WMoO6 (P4/mmm): reaching a target lattice parameter a by varying the pressure

The lattice parameter a of WMoO6 (P4/mmm) depends on the pressure. Which pressure gives 3.8328 Å, within 0.0040 Å? PBE calculations in SIESTA 5.4.2 are used to find out. Runs are available only at 0, 5, 10 and 15 GPa.

The first run is at 5 GPa. It gives 3.8045 Å. The value is too low, and pressure usually shortens the lattice parameters. So 0 GPa comes next. It gives 3.8319 Å. This meets the target of 3.8328 Å. No further runs.